We searched for the biaxial strain in the (0001) plane that brought the mean nearest-neighbour distance of Y2Sc2Al3N7 (R-3m) to 2.2181 Å, within 0.0020 Å, using PBE calculations in VASP. Calculations were possible only at 0, +1.2, +2.4 and +3.6 %, so the search was restricted to these settings.

At 0 %, the first calculation gave 2.2033 Å. The next setting followed from physics: stretching a crystal usually moves its atoms apart. As the value was too low, we ran +2.4 %, which gave 2.2344 Å.

From the last two runs, a linear estimate placed the target near +1.1 %. We used the closest available setting, +1.2 %, and obtained 2.2188 Å. That result was close enough to 2.2181 Å, so the search stopped after three runs.